Which share of Hf replaced by Ti gives ZrHf3S8 (P2/m) a formation energy of -1.5433 eV/atom, within 0.0100 eV/atom? Runs with PBE+D3(BJ) in GPAW settle it. The available settings are 0, 33.3, 66.7 and 100 %, and no others.

The first run, at 33.3 %, gives -1.6141 eV/atom.

Too low. With a single point the direction is unknown, so we try 66.7 %, which gives -1.5408 eV/atom.

That meets the target -1.5433 eV/atom within the tolerance. Search complete after two runs.